The question for AlAg2BS4 (I-4) is which biaxial strain in the (001) plane puts its minimum direct gap at 3.125 eV, allowing 0.006 eV either way. We find out with LAK calculations in VASP. The geometries were not relaxed in this step, but earlier with r2SCAN. Calculations were possible only at -1.5, -0.75, 0, +0.75 and +1.5 %.

We start at -0.75 %, which gives 3.169 eV. Since the value is too high and one run leaves the direction open, we add a run at +0.75 %, giving 3.114 eV. The runs at -0.75 % and +0.75 % lie on either side of the target, so we go to 0 % between them, which gives 3.143 eV. The search ends without a match. The target of 3.125 eV falls between the results for the neighbouring settings 0 % and +0.75 %, but both miss it by more than the tolerance. Of the two, +0.75 % comes closest with 3.114 eV, and a straight line between them meets the target at about +0.47 %.